### Searching films that contain carbon for a chosen electron affinity

The task is to pick from 10 films that contain carbon the one whose electron affinity is 2.75 eV, to within 0.10 eV. Each candidate in turn is calculated with r2SCAN, using VASP. Before these calculations, each structure was relaxed with PBEsol. Earlier calculations give the band gap of each candidate:

```json
[
  {"candidate": "SnC(10-10)", "crystal structure": "P6_3mc", "film": "12.3 Å, H-capped", "band gap (eV)": 1.810},
  {"candidate": "TaSiC2(11-20)", "crystal structure": "R3m", "film": "6.4 Å", "band gap (eV)": 0.308},
  {"candidate": "Si5C(100)", "crystal structure": "I-4m2", "film": "3.6 Å, H-capped", "band gap (eV)": 1.136},
  {"candidate": "Ge7C(11-20)", "crystal structure": "P3m1", "film": "7.6 Å", "band gap (eV)": 0.276},
  {"candidate": "BaCSNCl(010)", "crystal structure": "P2_1/m", "film": "6.9 Å", "band gap (eV)": 4.279},
  {"candidate": "Y2MgC2(11-20)", "crystal structure": "P-6m2", "film": "7.5 Å", "band gap (eV)": 0.201},
  {"candidate": "Si4C(100)", "crystal structure": "I-4m2", "film": "3.5 Å", "band gap (eV)": 0.193},
  {"candidate": "Si4GeC(11-20)", "crystal structure": "P3m1", "film": "3.6 Å", "band gap (eV)": 0.655},
  {"candidate": "SnGeSiC(11-20)", "crystal structure": "P3m1", "film": "7.4 Å", "band gap (eV)": 0.474},
  {"candidate": "Rb4PdPtC4(010)", "crystal structure": "C2/m", "film": "10.7 Å", "band gap (eV)": 1.185}
]
```

Among films that contain carbon, those with a larger band gap mostly have a smaller electron affinity, according to earlier results. The search follows this.

Si5C(100) is tried first. Its electron affinity is 3.32 eV. The value is too high. Next comes SnC(10-10), whose band gap is larger, at 1.810 eV. It gives 2.80 eV. SnC(10-10) meets the target with 2.80 eV, after two runs.